The aim here is to find the pressure at which FeSi (P2_13) has a density of 6.54 g/cm³, within 0.01 g/cm³. The calculations use r2SCAN in GPAW 26.7.0. The available runs cover 0, 4, 8 and 12 GPa, and nothing in between or beyond.

A first calculation at 0 GPa comes out at 6.44 g/cm³.

The value so far is too low. Since pressure raises the density, the next setting to try is 4 GPa, which gives 6.54 g/cm³. This is close enough to the target of 6.54 g/cm³, and the search ends after two runs.